## Finding the pressure at which MgTe (wurtzite) reaches a target change in volume per atom

At what pressure is the change in volume per atom of MgTe (wurtzite) -2.449 %, to within 0.300 %? We find out with PBEsol calculations in Quantum ESPRESSO. Runs are possible only at 1, 2, 3 and 4 GPa.

Starting at 4 GPa, the calculation returns -8.705 %. The first run uses the setting at one end of the range and gives a value that is too low. Only settings on one side remain, so 3 GPa comes next. It gives -6.869 %. The last two runs, joined by a straight line, point to about 0.6 GPa. The next run, at 1 GPa, the nearest available setting, gives -2.579 %. With this result inside the tolerance, the search ends. It takes three runs in all.

The table below lists all runs in the order in which they were made.

| pressure (GPa) | change in volume (%) |
|---|---|
| 4 | -8.705 |
| 3 | -6.869 |
| 1 | -2.579 |